### Finding the share of Si replaced by Ge that gives Si3N4 (P6_3/m) the wanted mean nearest-neighbour distance

We look for the share of Si replaced by Ge that gives Si3N4 (P6_3/m) a mean nearest-neighbour distance of 1.837 Å, within 0.005 Å. Each run is an r2SCAN calculation in the unnamed plane-wave code. Only the settings 0, 33.3, 50, 83.3 and 100 % can be used for the runs.

We start at 83.3 %. The result is 1.803 Å. This falls short of the target. One point is not enough to choose a direction. At 33.3 % we get 1.744 Å. The last step went the wrong way. So we try 100 %, on the other side. This gives 1.834 Å. We are close enough to 1.837 Å now, so we stop. In total we made three runs.

The next table shows every run described above, in order.

\begin{tabular}{lr}
\hline
share replaced (\%) & mean nearest-neighbour distance (Å) \\
\hline
83.3 & 1.803 \\
33.3 & 1.744 \\
100 & 1.834 \\
\hline
\end{tabular}